### Search among crystals with the Heusler structure for a crystal with a set elastic constant C11

It is to be found which of 10 crystals with the Heusler structure reaches an elastic constant C11 of 218.54 GPa to within 7.00 GPa. For this, SevenNet-0 calculations in SevenNet are run on one candidate at a time.

The volume per atom of each candidate, as known from earlier calculations, is listed in the following table.

| candidate | volume per atom (Å³) |
|---|---|
| CuAg2Sn | 17.95 |
| TiCo2Sn | 14.12 |
| InFeCo2 | 13.28 |
| VMn2Sn | 13.71 |
| Li2InCd | 18.70 |
| ScRuGe2 | 15.81 |
| LiGa2Pt | 14.76 |
| Al2CoCu | 12.22 |
| Mn2FeIr | 12.97 |
| BePt2Si | 12.97 |

For crystals with the Heusler structure, it is known from earlier results that a larger volume per atom mostly goes with a lower elastic constant C11. Candidates are chosen with this in mind.

1. A first calculation was made for Li2InCd, giving 31.65 GPa.
2. The value is too low. The search moves to a smaller volume per atom. For Mn2FeIr, with 12.97 Å³, the result is 222.65 GPa.

This is the crystal that was looked for, and no further candidates are examined. In total, two runs were required.